Finding a prescribed shear modulus within crystals of space group P4/mmm

Which of 11 crystals of space group P4/mmm has a shear modulus of 86 GPa, to within 3 GPa? To answer this, the shear modulus is calculated for one candidate at a time, with MACE-MPA-0 in MACE. The table below lists the mean nearest-neighbour distance of each candidate, taken from earlier calculations.

```json
[
  {"candidate": "MnNi6Pd", "mean nearest-neighbour distance (Å)": 2.529},
  {"candidate": "BaSnTeO2", "mean nearest-neighbour distance (Å)": 2.579},
  {"candidate": "Fe6CoNi5", "mean nearest-neighbour distance (Å)": 2.520},
  {"candidate": "MgTiCo6C2", "mean nearest-neighbour distance (Å)": 2.022},
  {"candidate": "Nb4Cu3Ir", "mean nearest-neighbour distance (Å)": 2.784},
  {"candidate": "Cs2LiGaI6", "mean nearest-neighbour distance (Å)": 3.101},
  {"candidate": "BaTaPO2", "mean nearest-neighbour distance (Å)": 2.359},
  {"candidate": "KLaTa2O6", "mean nearest-neighbour distance (Å)": 2.184},
  {"candidate": "Mn2NiAg", "mean nearest-neighbour distance (Å)": 2.611},
  {"candidate": "LaYAl2O6", "mean nearest-neighbour distance (Å)": 2.036},
  {"candidate": "ZnInPt6", "mean nearest-neighbour distance (Å)": 2.791}
]
```

Earlier results for crystals of space group P4/mmm show that those with a larger mean nearest-neighbour distance mostly have a lower shear modulus. This guides the choice of the next candidate.

We start with Cs2LiGaI6. Its shear modulus is 4 GPa.

That is too low, so the next candidate is a crystal with a smaller mean nearest-neighbour distance: KLaTa2O6, whose mean nearest-neighbour distance is 2.184 Å. It gives 67 GPa.

As the result lies below the target, the next choice is MgTiCo6C2, with a smaller mean nearest-neighbour distance of 2.022 Å. It gives 86 GPa.

This crystal meets the requirement, and the search is complete.